We search 9 crystals of space group P3_221 for a Debye temperature of 535 K, allowing 10 K. One candidate at a time is calculated with PBEsol in GPAW.

Before the search, the volume per atom of each candidate is known from previous calculations, as listed below.

| candidate | volume per atom (Å³) |
|---|---|
| HgTe | 29.8 |
| GeO2 | 13.6 |
| Se | 23.9 |
| S | 24.2 |
| SiSe2 | 24.8 |
| SiS2 | 21.1 |
| Te | 31.7 |
| AlNO4 | 9.8 |
| SiO2 | 12.9 |

Earlier results hold a useful trend for crystals of space group P3_221. Their Debye temperatures mostly fall as their volumes per atom rise, so a larger volume per atom points to a lower Debye temperature, and this guides the choice. For the first candidate, SiSe2, the result is 186 K. Below the target: the next choice is AlNO4, with a smaller volume per atom of 9.8 Å³, giving 537 K. The match is within the tolerance, so the search over crystals is complete.